Among 14 crystals that contain hafnium, the one with a formation energy of -0.6659 eV/atom, within 0.1000 eV/atom, is sought. The formation energy is calculated for one candidate at a time, with PBE in the unnamed plane-wave code.

The candidates are listed below, with their known mean atomic mass.

```
candidate            mean atomic mass (u)
Hf2Ta5N7 (C2/m)                     97.13
ZrHfGe2O8 (Pm)                      45.25
HfTaN (P4/nmm)                     124.48
Hf2Ta3CrSb2 (Pm)                   149.42
Hf3TiN2 (Cc)                       101.89
Zr2HfNbO8 (Amm2)                    48.49
Mg2HfSnO6 (R3)                      44.18
Zr3HfNb2C3N3 (P31m)                 59.67
Sr2HfTaO6 (P4/mmm)                  63.07
Hf3NbO8 (P-4m2)                     63.03
HfTi2Ta2NbN6 (Pmm2)                 67.76
Hf3Ta3Sb2 (Pmm2)                   165.23
Hf5Ta3Si8 (Pmm2)                   103.75
Sr2HfRuO6 (P4/mmm)                  55.08
```

Earlier results are available for crystals that contain hafnium. They show that those with a higher mean atomic mass mostly have a higher formation energy, and the candidates are chosen accordingly.

First, Zr2HfNbO8 is calculated. The result is -3.1014 eV/atom. The value is too low. The next candidate, HfTaN, has a higher mean atomic mass (124.48 u). For it, -0.7126 eV/atom is obtained. With this crystal, the search is complete after two runs.